Finding the share of La replaced by Y that gives LaS (rock salt) the wanted density

I want to know at which share of La replaced by Y the density of LaS (rock salt) comes to 5.339 g/cm³, within 0.040 g/cm³. To find out, I run PBE calculations in VASP 6.6.1. For this question, I am limited to 0, 33.3, 66.7 and 100 %.

I start with a run at 66.7 % and obtain 5.072 g/cm³. Since the result lies below the target and one run says nothing about the direction, I add a run at 33.3 %, which gives 5.350 g/cm³. With this I have reached 5.339 g/cm³ within the tolerance, after two runs in all. An interpolation between the runs suggests that exactly 5.339 g/cm³ corresponds to about 34.6 %.